**Biaxial strain in the (0001) plane required for a given volume per atom of CaLi4CdGe2 (R-3m)**

This section determines, by PBE calculations in GPAW, the biaxial strain in the (0001) plane that brings the volume per atom of CaLi4CdGe2 (R-3m) to 18.6 Å³ within 0.1 Å³. The set of permitted settings is restricted to -2, -1, 0, +1 and +2 %.

A first calculation at 0 % returns 18.1 Å³. The current result is too low, and stretching a crystal usually gives it more volume. The search therefore moves to +2 %. Result: 18.6 Å³. With this result the target of 18.6 Å³ is reached within the tolerance, and the search stops.